The aim of this search is to find the strain along [010] under uniaxial stress at which the band gap of Si5GeN8 (Pm) reaches 4.068 eV, within 0.020 eV. Each setting is checked by a calculation with PBEsol in VASP 6.6.1. The available settings are -1, 0, +1 and +2 %, and runs at any other setting are not possible.

The search begins at +2 %, where the calculation gives 3.635 eV.

With the starting setting at the edge of what is available and its result below the target, the search can only proceed in one direction. It moves to +1 %, where the calculation returns 3.830 eV.

Following a straight line through the previous two runs, the target should lie near -0.2 %. The nearest setting that can be used is 0 %, and it yields 3.999 eV.

Since the last change helped but fell short, the setting is pushed further to -1 %. The result there is 4.073 eV.

This meets the target within the allowed tolerance, and the search ends with four runs in total.

Interpolation between the runs gives about -0.93 % as the setting for exactly 4.068 eV.

For reference, the runs described so far are listed below in the order in which they were performed.

```
strain (%),band gap (eV)
2,3.635
1,3.830
0,3.999
-1,4.073
```